## Finding the biaxial strain in the (0001) plane at which SiC (R3m) reached the volume per atom we wanted

The question was at which biaxial strain in the (0001) plane the volume per atom of SiC (R3m) would reach 10.39 Å³, within 0.02 Å³, and we answered it with PET-OMat-S calculations in UPET 0.3.1. Only the settings -1, -0.5, 0, +0.5 and +1 % are admissible for the calculations.

Our first try was at 0 %, which came out at 10.49 Å³. Since stretching a crystal usually gives it more volume, and our value was too high, we went to -1 % next. It came out at 10.30 Å³. Joining the last two results with a straight line pointed to about -0.53 % for the target. The run at -0.5 %, the nearest available setting, gave 10.39 Å³. That fell inside the tolerance, and we were done after three runs.